Goal of this workflow: a strain normal to the plane of 0.772 % (within 0.200 %) for Si2Ge (P-3m1), reached by adjusting the biaxial strain in the (0001) plane. Each run is a SevenNet-0 calculation in SevenNet. The set of settings that can be run is fixed to -2, -1, +1 and +2 %.

Running at -2 % first, we obtain 1.696 %. Running +1 % next gives -0.717 %. This setting was chosen because the value was too high and a crystal that is stretched in a plane usually gets thinner across it. The last two results, joined by a straight line, point to about -0.9 %. Running at the nearest available setting, -1 %, gives 0.815 %. That is close enough to 0.772 %, and the search ends after three runs.